Among 10 crystals of space group P3m1, a volume per atom of 25.43 Å³, within 0.50 Å³, is sought. Each candidate is calculated in turn with rVV10 in VASP 6.6.1. Each candidate is listed with its known mean atomic mass:

<table>
<tr><th>candidate</th><th>mean atomic mass (u)</th></tr>
<tr><td>Si2GeSn</td><td>62</td></tr>
<tr><td>Mo4TeS7</td><td>61</td></tr>
<tr><td>TiSnSeS3</td><td>57</td></tr>
<tr><td>AlB2P3</td><td>24</td></tr>
<tr><td>NbSnTe4</td><td>120</td></tr>
<tr><td>SnSbCl</td><td>92</td></tr>
<tr><td>Nb3VSe2S6</td><td>57</td></tr>
<tr><td>GeSnSeS3</td><td>61</td></tr>
<tr><td>ReWTe2Se2</td><td>131</td></tr>
<tr><td>Bi8TeSe3</td><td>170</td></tr>
</table>

For crystals of space group P3m1, earlier results link a higher mean atomic mass to a larger volume per atom in most cases. The choice follows this rule. The first candidate is Nb3VSe2S6, with a volume per atom of 20.34 Å³. The result lies below the target, so SnSbCl is tried next, as its mean atomic mass is higher (92 u). It gives 31.52 Å³. The last two results, joined by a straight line, suggest a mean atomic mass of about 73 u. The nearest candidate still available is Si2GeSn at 62 u. It gives 25.12 Å³. The result is within the tolerance. This crystal is the one sought, found after three runs.